# Finding the pressure that gives LaYGa2O6 (R32) a chosen density

Calculations with PBE in Quantum ESPRESSO are used to find the pressure at which the density of LaYGa2O6 (R32) comes to 6.90 g/cm³, within 0.03 g/cm³. For this question the available settings are 0, 5, 10 and 15 GPa. No other values can be computed.

Starting at 15 GPa, the calculation gives 7.04 g/cm³. It is known that pressure raises the density. As the value obtained so far is too high, the search moves to 5 GPa, and the result there is 6.71 g/cm³.

A linear estimate from the last two results places the target near 10.8 GPa, so the next run is at 10 GPa, the closest setting. It gives 6.88 g/cm³. Since this falls within the tolerance, the search is complete after three runs.